The question here concerns TiCu (P4/nmm): what biaxial strain in the (110) plane brings its density to 6.602 g/cm³, give or take 0.009 g/cm³? Calculations with PBEsol, carried out in GPAW 26.7.0, provide the answer. The settings available for the runs are limited to -0.75, 0, +0.75 and +1.5 %.

We begin at 0 %, where the calculation yields 6.668 g/cm³. The result up to this point is too high. It is known that stretching a crystal usually lowers its density, so the setting has to be shifted accordingly, and with +0.75 % the calculation gives 6.606 g/cm³. This meets the target of 6.602 g/cm³ within the tolerance, and so the search is finished.